For BN (wurtzite) I look for the biaxial strain in the (10-10) plane that brings the volume per atom to 5.71 Å³ within 0.02 Å³. The runs are PET-OMat-S calculations done in UPET 0.3.1. Only the settings -3.6, -2.4, -1.2 and 0 % are open to calculation.

Beginning with −3.6 %, I get 5.59 Å³. The value so far is too low. Since stretching a crystal usually gives it more volume, I move to −1.2 %, which gives 5.84 Å³. A linear estimate from the last two runs puts the target near −2.4 %. I run at −2.4 %, the closest available setting, and get 5.71 Å³. This is within the tolerance, so I stop here.